This search looks for the strain along [100] under uniaxial stress that brings the transverse strain of Ni2SiGe (P2_1/m) to 0.82 %, within 0.09 %, using PBEsol in VASP. Runs are possible only at -2.4, -1.2, +1.2 and +2.4 %.

First run at +2.4 % gives -0.87 %.

A crystal that is stretched in one direction usually shrinks across it. With the current value too low, that points to +1.2 %, which gives -0.42 %.

Following a straight line through the last two runs, about -2.1 % should hit the target. At -2.4 %, the nearest setting available, the result is 0.88 %.

This is within the tolerance, so the search ends.